We searched 11 crystals of three elements for a Debye temperature of 290.0 K (within 10.0 K). The Debye temperature of each candidate was computed in turn with SevenNet-l3i5 in SevenNet.

The volume per atom of each candidate is known from earlier calculations and is listed below.

```
candidate	structure	volume per atom (Å³)
Be2Cd3Te5	R3m	30.96
GeSn2N4	I-42d	13.01
MgZn2S3	P3m1	21.16
ZrCoP	P-62m	14.27
Ca5Te4O	I4/mmm	29.77
Zn4SiS6	Cc	20.27
Al4CoIr2	R-3m	14.68
AlGaO3	cubic perovskite	9.84
Fe2SnPb3	Fmm2	21.57
SrAlP	P4/nmm	26.64
Cr8BC3	P422	9.12
```

Earlier work on crystals of three elements shows that their volume per atom and Debye temperature mostly move in opposite directions: a larger volume per atom tends to mean a lower Debye temperature. This informs our choice.

The search starts with Ca5Te4O, which gives 228.3 K. This is too low, so we turn to a crystal with a smaller volume per atom: SrAlP, whose volume per atom is 26.64 Å³. It gives 289.9 K. That result lies within the tolerance, which makes this crystal the one sought. The search took two runs in total.